## Finding the biaxial strain in the (0001) plane that gives NaCNO (R3m) a chosen volume per atom

The volume per atom of NaCNO (R3m) is to be brought to 14.27 Å³, within 0.03 Å³, by choosing the biaxial strain in the (0001) plane. PBEsol calculations in Quantum ESPRESSO are used. The possible settings are -1, 0, +1 and +2 %. Values between them were not calculated.

The first run is made at −1 %. The result is 14.06 Å³. The last result was too low. In general, stretching a crystal usually gives it more volume. This led to +1 % as the next setting, with a result of 14.50 Å³.

The last two runs define a straight line. It meets the target at about 0.0 %. The next run is at 0 %, the nearest setting. The result is 14.28 Å³. The result lies within the tolerance. No further runs were needed.